## Searching over strain along [100] under uniaxial stress for a target volume per atom in CaCoO2 (P4/mmm)

The aim here is to find the strain along [100] under uniaxial stress that gives CaCoO2 (P4/mmm) a volume per atom of 11.73 Å³, within 0.01 Å³. I ran the calculations with PBE in GPAW 26.7.0. The available settings are -1.6, -0.8, 0, +0.8 and +1.6 %. No runs are possible between or beyond these values.

The first run, at 0 %, gave 11.79 Å³. At this point the result was too high. It is known that stretching a crystal usually gives it more volume, and that told me which side to search on. The next setting was −1.6 %, with a result of 11.73 Å³. Since this lies within the tolerance, no further runs were needed. The search took two runs in total.